## Screening films that contain tin for a chosen ionisation energy

The search covers 10 films that contain tin, looking for an ionisation energy of 6.6 eV within 0.1 eV, and each candidate is calculated individually with LDA in VASP.

From earlier calculations, the band gap of each candidate is already known:

```
candidate         crystal structure                     film  band gap (eV)
TiSnO4(100)                   I-4m2                    5.7 Å           2.13
ZnSnP2(110)                   I-42d                    7.9 Å           0.55
SrCd2Sn3O9(0001)                  –  15 Å, Sr at the surface           1.71
GeSnS2(010)                      Cm                    7.7 Å           0.72
SiSn(010)                      Imm2          4.2 Å, H-capped           0.57
HfSnS3(010)                    Pnma                    3.7 Å           1.92
Sr2HfSnO6(100)                 I4/m                    8.5 Å           2.57
SnPbSe2(110)                      –   9 Å, Sn at the surface           0.75
MgSnTeS(11-20)                  R3m                   18.3 Å           0.44
CdSnO3(0001)                    R-3                   14.8 Å           1.56
```

The choice of candidates is guided by earlier results for films that contain tin, in which a larger band gap has mostly gone together with a higher ionisation energy. First up is ZnSnP2(110), with a result of 5.3 eV. That is too low, so the next candidate should have a band gap that is larger: CdSnO3(0001), with 1.56 eV. It gives 6.7 eV. This is the one we were after, which ends the search after two runs.